The goal is a crystal with a volume per atom of 23.0 Å³, within 0.5 Å³, from among 11 crystals that contain fluorine. Each candidate is computed separately using r2SCAN in the unnamed plane-wave code.

The candidates and their known mean atomic masses are listed here.

| candidate | mean atomic mass (u) |
|---|---|
| CuF (NiAs type) | 41 |
| BaCa3F8 (Cmmm) | 34 |
| KF (rock salt) | 29 |
| BiF3 (ReO3 type) | 66 |
| KZnPF (P4/nmm) | 39 |
| Rb3AsF6 (Fm-3m) | 45 |
| LiF (CsCl type) | 13 |
| MgF2 (rutile) | 21 |
| Sc3F (Cu3Au type) | 38 |
| CaF3 (I4/mmm) | 24 |
| KGeF3 (cubic perovskite) | 34 |

For crystals that contain fluorine, earlier results indicate that the volume per atom is mostly larger where the mean atomic mass is higher. This serves as a guide.

The search starts with BaCa3F8, which gives 14.9 Å³. Since the value is too low, the search moves to a higher mean atomic mass. Rb3AsF6, with 45 u, gives 20.2 Å³. This is too low, so a crystal with a higher mean atomic mass is next: BiF3, with 66 u. It gives 23.2 Å³. This is the crystal sought. The search ends after three runs.